Which strain along [0001] under uniaxial stress gives Mn3Ga2Co6Sn (P-3m1) a mean nearest-neighbour distance of 2.35 Å, within 0.01 Å? Runs with PBEsol in VASP 6.6.1 are used to find it. Runs are available only at -3.6, -2.4, -1.2 and 0 %.

The first setting is 0 %. It gives 2.43 Å. So far the result is too high. Because stretching a crystal usually moves its atoms apart, the search moved to -1.2 %. That run gave 2.40 Å.

From a straight line through the last two runs, the target lies at about -3.2 %. At -3.6 %, the nearest setting, the result is 2.35 Å. This is within the tolerance of the target, so the search stops.